The task is to pick out, from 17 films with (10-10) faces, one that has a surface energy of 0.49 J/m² within 0.10 J/m². We calculate the surface energy for a single candidate at a time with MACE-MPA-0, run in MACE 0.3.16. For each candidate we also know the mean nearest-neighbour distance from previous calculations. These values are collected in the following table.

| candidate | crystal structure | film | mean nearest-neighbour distance (Å) |
|---|---|---|---|
| ZrO(10-10) | P-62m | 7.6 Å | 2.211 |
| ReB2(10-10) | P6_3/mmc | 5.0 Å | 1.896 |
| MgTe(10-10) | wurtzite | 12.0 Å | 2.765 |
| WN(10-10) | wurtzite | 10.0 Å | 2.006 |
| ZrOs2(10-10) | P6_3/mmc | 4.5 Å | 2.626 |
| Sn3Te2Se(10-10) | P-3m1 | 7.6 Å | 2.928 |
| TiCrC2(10-10) | R-3m | 5.1 Å | 1.916 |
| AlAuO2(10-10) | P6_3/mmc | 7.6 Å | 1.957 |
| TaVC2(10-10) | R-3m | 5.3 Å | 1.992 |
| HfTiN2(10-10) | P-3m1 | 5.3 Å | 2.112 |
| Hf2S(10-10) | P6_3/mmc | 8.7 Å | 2.578 |
| AuSn(10-10) | NiAs type | 7.6 Å | 2.825 |
| Ti2CN(10-10) | P-3m1 | 7.8 Å | 2.083 |
| NbMo2(10-10) | P-3m1 | 7.7 Å | 2.606 |
| CuSn(10-10) | NiAs type | 14.2 Å | 2.618 |
| Nb2C(10-10) | CdI2 type | 13.5 Å | 2.168 |
| TiCrSe2(10-10) | P-3m1 | 12.7 Å | 2.582 |

A helpful pattern comes from earlier results for films with (10-10) faces: when the mean nearest-neighbour distance is larger, the surface energy is mostly lower. We use this to decide where to look.

1. A first calculation for Ti2CN(10-10) gives 2.74 J/m².
2. To bring the value down toward the target, we pick a crystal with a larger mean nearest-neighbour distance, namely AuSn(10-10) with 2.825 Å. It yields 0.48 J/m².

With this result we have found the crystal we were after, and no further calculations are needed. In total, the search for 0.49 J/m² took two runs.